Which of 12 point defects in crystals that contain oxygen has a change in volume per atom of 1.9 %, within a tolerance of 0.2 %? To answer this, the change in volume per atom is computed for each candidate in turn with MACE-MPA-0+D3(BJ) in MACE.

The table below lists the distance to the site's neighbours of every candidate, taken from earlier calculations.

| candidate | crystal structure | defect | mean distance to neighbours (Å) |
|---|---|---|---|
| Al2GaInO6 | R3 | Si-doped, cell of 40 atoms | 1.836 |
| ZnAl2O4 | spinel | Hg-doped, cell of 28 atoms | 2.230 |
| Al2O3 | R-3c | 16.7% Br | 2.609 |
| HgPbO3 | R-3c | 8.33% N | 2.221 |
| Na6S5O | P3 | Sr-doped, cell of 36 atoms | 2.416 |
| SnO2 | P4_2/mnm | Cl-doped, cell of 24 atoms | 2.459 |
| Li2AlGaO4 | C222_1 | Sn-doped, cell of 32 atoms | 2.002 |
| Y2Si2O7 | C2/m | 16.7% Al | 1.756 |
| SiGeO4 | C2 | Cl-doped, cell of 36 atoms | 2.160 |
| Mg2ZnO3 | P-3m1 | In-doped, cell of 24 atoms | 2.191 |
| Si3SnO8 | Cmmm | Ge-doped, cell of 24 atoms | 1.902 |
| ScTaSi2O8 | I-4m2 | Ge-doped, cell of 36 atoms | 1.738 |

Earlier results for point defects in crystals that contain oxygen show that those with a larger distance to the site's neighbours mostly have a larger change in volume per atom, and this tendency guides the choice of candidates.

The first candidate is Hg-doped ZnAl2O4, and its change in volume per atom comes out at 5.7 %.

As the result is too high, Cl-doped SiGeO4 is chosen next, its distance to the site's neighbours of 2.160 Å being smaller. It produces 2.0 %.

The value lies within the tolerance of the target, and the crystal sought has been identified after two runs.